We search for the pressure that brings the lattice parameter c of CdSnO2 (P2_1/m) to 7.6707 Å, with a tolerance of 0.0100 Å. Each run uses r2SCAN in VASP. The calculations can be set up for the following settings and no others: 0, 2, 4 and 8 GPa.

We start at 0 GPa and obtain 7.7794 Å.

The value so far is too high. Since pressure usually shortens the lattice parameters, the next run uses 4 GPa. It gives 7.6753 Å. This falls within the tolerance. The search is complete after two runs.